The aim is to find the biaxial strain in the (001) plane at which the volume per atom of FeCoNi2 (Pmma) equals 10.94 Å³ to within 0.02 Å³. Calculations were performed with EAM in LAMMPS. The computed settings are restricted to -1.6, -0.8, 0, +0.8 and +1.6 %.

A first run was made at 0 %. It gives 11.15 Å³.

Because stretching a crystal usually gives it more volume and the present value is too high, setting -1.6 % was taken next. It gave 10.94 Å³.

The result at -1.6 %, 10.94 Å³, lies within the tolerance, so the search ends after two runs.